The task is to find the share of Pb replaced by Sn that brings the density of PbO (P4/nmm) to 7.2 g/cm³, within 0.1 g/cm³. Each run is a calculation with PBE+D3(BJ) in VASP. Only the settings 0, 25, 50, 75 and 100 % are available for the calculations.

The first run is at 50 %. It gives 8.0 g/cm³. We are above the target. To find the direction, we make a second run at 100 %. It yields 6.4 g/cm³. The linear estimate is 75 %. Of the available settings, 75 % is nearest. It yields 7.2 g/cm³. The tolerance is met. The search took three runs.

All runs from this exercise are collected in the following table. The order is the order of calculation.

```
share replaced (%)  density (g/cm³)
50                              8.0
100                             6.4
75                              7.2
```